We want to know at which biaxial strain in the (11-20) plane the density of MgAl2C2 (P-3m1) reaches 3.01 g/cm³, within 0.01 g/cm³. We answer this with PBEsol calculations in ABINIT. Runs are available at -2.4, -1.6, -0.8 and 0 % and at no other settings.

The search opens with a run at 0 %, which gives 2.97 g/cm³. The value obtained so far is too low. Since stretching a crystal usually lowers its density, the next run uses -1.6 %, which gives 3.05 g/cm³. Fitting a straight line through the last two runs, we expect the target near -0.80 %. The closest setting available is -0.8 %, and there the result is 3.01 g/cm³. With this result inside the tolerance, we stop after three runs.